The aim is to find the biaxial strain in the (0001) plane at which ZnHgSe2 (P3m1) has a volume per atom of 26.982 Å³, to within 0.040 Å³. Each trial setting is calculated with PBE using Quantum ESPRESSO. Runs are available at -0.8, 0, +0.8 and +1.6 % and at no other settings.

Starting at +1.6 %, we get a result of 27.566 Å³. The value obtained so far is too high. Since stretching a crystal usually gives it more volume, the next run uses 0 %, which gives 27.004 Å³. The result is close enough to the target of 26.982 Å³, and no further runs are needed.